The aim here is to find the pressure at which the mean nearest-neighbour distance of Cs2CaSnBr6 (P4/mmm) reaches 3.1059 Å, to within 0.0040 Å. This was done with calculations using PBE in Quantum ESPRESSO 7.5. In practice, runs were possible at the following settings and no others: 0, 0.5, 1 and 2 GPa.

At 0 GPa, the first calculation gives 3.1443 Å. It is known that pressure usually brings the atoms closer together. As the result up to this point was too high, this pointed towards 0.5 GPa, which gave 3.1193 Å. A straight line through the last two runs reaches the target at about 0.77 GPa. The nearest available setting is 1 GPa, which gives 3.0969 Å. Although 3.1059 Å falls between the results for the adjacent settings 0.5 GPa and 1 GPa, neither result is within the tolerance, so no suitable setting was found. The best available is 1 GPa, which gives 3.0969 Å. A linear estimate between the two places the target at about 0.80 GPa.